The question is which of 14 crystals that contain gallium has a minimum direct gap of 3.99 eV, within 0.20 eV. The minimum direct gap is calculated with r2SCANh in the unnamed code, one candidate at a time. Atomic positions and cells were taken from a prior relaxation with PBE. What is known beforehand is the mean atomic mass of each candidate, as given below.

```
candidate       structure  mean atomic mass (u)
GaAlSb2                Cm                  85.1
GaInAs2             P-4m2                  83.6
LuSc3Al2Ga2O12         R3                  34.8
ScGaIn2O6              R3                  44.0
GaPO4              P3_121                  27.4
AlGaIn2O6              R3                  42.2
GaIn2BiO6              R3                  60.4
GaAlN2                 Cm                  31.2
YSc3GaN5              R3m                  36.4
GaAlP2                 Cm                  39.7
LuGaIn2O6              R3                  57.0
ScGaN2               R-3m                  35.7
GaInAs2               R3m                  83.6
GaAlAs2                Cm                  61.6
```

Earlier results for crystals that contain gallium show that those with a higher mean atomic mass mostly have a smaller minimum direct gap, and this guides the choice of candidates.

The crystal AlGaIn2O6 comes first, and its minimum direct gap turns out to be 3.56 eV. Since the result lies below the target, the next candidate should have a lower mean atomic mass. The crystal YSc3GaN5, with 36.4 u, gives 2.29 eV. With YSc3GaN5 the value went the wrong way, despite what the mean atomic mass suggested, so more than the mean atomic mass is at work here. Further candidates follow. Since the result lies below the target, the next candidate should have a lower mean atomic mass. The crystal GaPO4, with 27.4 u, gives 6.17 eV. A linear estimate through the previous two points places the target at a mean atomic mass near 32.5 u. Of the untried candidates, GaAlN2 with 31.2 u lies closest and comes out at 3.96 eV. With this the result falls inside the tolerance, which identifies the crystal that was looked for.